The aim is to find the strain along [1-100] under uniaxial stress at which the volume per atom of ZnSnO3 (R3c) reaches 11.39 Å³, within 0.01 Å³. This is determined by a series of PET-MAD-S 1.6 calculations in UPET. Calculations are available only at the following settings: 0, +1.5, +3 and +4.5 %.

At +4.5 %, the initial calculation yields 11.44 Å³. The result up to this point is too high. Given that stretching a crystal usually gives it more volume, the setting +3 % is examined next. It gives 11.38 Å³. This value satisfies the tolerance, and the search therefore ends. Interpolating between the calculated points, the setting for exactly 11.39 Å³ is estimated at about +3.25 %.